Among 12 crystals of space group Immm, we look for one whose net spin moment per atom equals 2.1 μB within 0.2 μB. VASP calculates the net spin moment per atom at the PBE+U level for one candidate at a time. For each candidate, the volume per atom is known from earlier calculations and appears in the following table.

| candidate | volume per atom (Å³) |
|---|---|
| Eu12Rh5Sb | 30.5 |
| Ba2Co3O5 | 14.3 |
| Gd3Co6Sn5 | 18.7 |
| SrCa2Fe2O5 | 13.8 |
| MnAgF5 | 15.0 |
| SrMn3Fe4O12 | 10.7 |
| Sr3Mn2O5 | 15.3 |
| CaEu2Zn8 | 22.2 |
| Eu2Mn3O5 | 14.0 |
| Eu2LuRh3Si8 | 17.0 |
| Gd3Zn4Ge4 | 19.9 |
| Gd12AlGaCo4 | 25.6 |

Among crystals of space group Immm, those with a larger volume per atom mostly have a larger net spin moment per atom, according to earlier results. We use this to choose the next candidate.

1. The first calculation, for Eu12Rh5Sb, returns a net spin moment per atom of 4.9 μB.
2. That is too high, so the next candidate has a smaller volume per atom: Gd3Zn4Ge4, at 19.9 Å³. It gives 2.0 μB.

This crystal meets the target of 2.1 μB, so the search ends after two runs.